Which of 13 films that contain copper reaches a surface energy of 1.271 J/m², within 0.020 J/m²? To answer this, I computed the surface energy of one candidate at a time with EAM in LAMMPS 22 Jul 2025.

The following table gives the previously calculated mean nearest-neighbour distance for each candidate.

| candidate | crystal structure | film | mean nearest-neighbour distance (Å) |
|---|---|---|---|
| CoCu2Ag(11-20) | P3m1 | 3.9 Å | 2.50 |
| Al3CuPt(11-20) | P3m1 | 4.2 Å | 2.59 |
| Cu9Au2Pt(0001) | P-3m1 | 19.2 Å | 2.59 |
| AlCu3(111) | Cu3Au type | 4.3 Å | 2.52 |
| Al3Cu2(101) | I4/mmm | 5.4 Å | 2.52 |
| Al2CuAg(100) | Imm2 | 8.7 Å | 2.68 |
| Cu3Au(111) | Cu3Au type | 11.0 Å | 2.59 |
| Cu3AgPt(11-20) | R3m | 8.2 Å | 2.54 |
| NiCu5(010) | Cmmm | 15.9 Å | 2.53 |
| Cu3Pt2(10-11) | R-3m | 6.9 Å | 2.52 |
| Al3Cu(010) | C2/m | 9.8 Å | 2.70 |
| FeCu(11-20) | R-3m | 6.2 Å | 2.50 |
| TiAl2Cu(100) | Imm2 | 4.1 Å | 2.69 |

For films that contain copper, previous results indicate that the surface energy is mostly lower when the mean nearest-neighbour distance is larger. This guided my selection.

I began with AlCu3(111) and found a surface energy of 1.399 J/m².

With the result too high, I selected Cu3AgPt(11-20), which has a larger mean nearest-neighbour distance of 2.54 Å. It yielded 1.717 J/m².

For Cu3AgPt(11-20) the value moved away from the target rather than toward it. The mean nearest-neighbour distance therefore does not account for everything, but I kept using it as a guide. Since the result is above the target, the next candidate was Al2CuAg(100), with a larger mean nearest-neighbour distance of 2.68 Å. This gave 1.282 J/m².

This matches the target of 1.271 J/m² within the tolerance, so the search ended here after three runs.